## Finding the biaxial strain in the (010) plane that gives ZrTiN2 (Cmmm) the wanted density

At which biaxial strain in the (010) plane does the density of ZrTiN2 (Cmmm) come to 6.631 g/cm³, within 0.009 g/cm³? Calculations with PBEsol in Quantum ESPRESSO 7.5 answer this. Calculations can be run only at the following settings: -1, -0.5, 0, +0.5 and +1 %.

We start at 0 %, which gives 6.546 g/cm³. The value so far is too low. Since stretching a crystal usually lowers its density, the next run moves to -0.5 %, which gives 6.590 g/cm³.

A linear estimate from the last two runs puts the target at about -0.97 %. We run the nearest available setting, -1 %, and get 6.633 g/cm³. The value falls within the tolerance of the target, which completes the search in three runs.